**A wanted formation energy and where to find it among crystals of space group Pmm2**

In this example we search 14 crystals of space group Pmm2 for a formation energy of -0.440 eV/atom, allowing 0.060 eV/atom, and we calculate the formation energy of one candidate at a time with r2SCAN in the unnamed plane-wave code.

From earlier calculations we already know the mean nearest-neighbour distance of each candidate, as listed in the following table.

```
candidate     mean nearest-neighbour distance (Å)
ZrPbBi2O6                                    2.14
NbWC2                                        2.21
HfTi2TaNb2N6                                 2.16
NbV2WSi4                                     2.52
Sr2NbSbO6                                    2.04
PtRu11                                       2.63
TiPbBi2O6                                    2.07
Al2In4AsP5                                   2.48
In3SbAsP                                     2.63
HfPbBi2O6                                    2.13
Zn2Cd4PdPt                                   2.79
Li3Ag3Sn2                                    2.86
ZrHfTi2S8                                    2.41
HfTi2MoN4                                    2.15
```

Since earlier results for crystals of space group Pmm2 mostly pair a larger mean nearest-neighbour distance with a higher formation energy, we can use the mean nearest-neighbour distance to steer the search among these candidates. The first candidate is HfPbBi2O6, and the calculation gives a formation energy of -1.787 eV/atom. To raise the result, a candidate with a larger mean nearest-neighbour distance is selected: PtRu11 (2.63 Å), giving 0.004 eV/atom. The straight line through the two most recent results reaches the target at a mean nearest-neighbour distance of about 2.51 Å. Choosing the nearest remaining crystal, NbV2WSi4 with 2.52 Å, we find -0.211 eV/atom. If we draw a straight line through the last two results, the target falls at a mean nearest-neighbour distance of roughly 2.40 Å. The closest remaining candidate is ZrHfTi2S8, at 2.41 Å, which yields -1.555 eV/atom. By a linear estimate from the last two results, the target should lie at a mean nearest-neighbour distance of about 2.50 Å. The candidate left that comes nearest is Al2In4AsP5, with 2.48 Å, and its result is -0.477 eV/atom. This crystal thus meets the target of -0.440 eV/atom within the tolerance, and the search is complete after five runs.